**Locating a target lattice parameter c for Al2GaAs2P (Cm) by scanning the share of As replaced by Sb**

At which share of As replaced by Sb does Al2GaAs2P (Cm) attain a lattice parameter c of 5.6401 Å, within 0.0100 Å? PBEsol calculations in the unnamed code address this. The accessible settings are limited to 0, 25, 50, 75 and 100 %.

We start at 0 % and obtain 5.5962 Å. Starting from the outermost setting produced a result that was too low. This leaves one side of the range, and 50 % is tried next, giving 5.7370 Å. Next comes 25 %, the setting closest to the linear estimate of about 16 %. It gives 5.6682 Å. For the target of 5.6401 Å, the two neighbouring settings 0 % and 25 % give results on either side, both outside the tolerance. Closest among them is 25 %, with 5.6682 Å. Drawing a straight line between the two results gives about 15 %.